The lattice parameter c of Pb2TeS (P4/nmm) is to be brought to 12.12 Å, within 0.01 Å, by adjusting the pressure. Each setting is calculated with PBEsol using GPAW. Calculations are available only at the following settings: 0, 1.5, 3 and 4.5 GPa.

Starting at 0 GPa, the result is 12.32 Å.

It is known that pressure usually shortens the lattice parameters. With the current value too high, the next run therefore uses 3 GPa and returns 12.12 Å.

This is within the tolerance, and the search ends after two runs.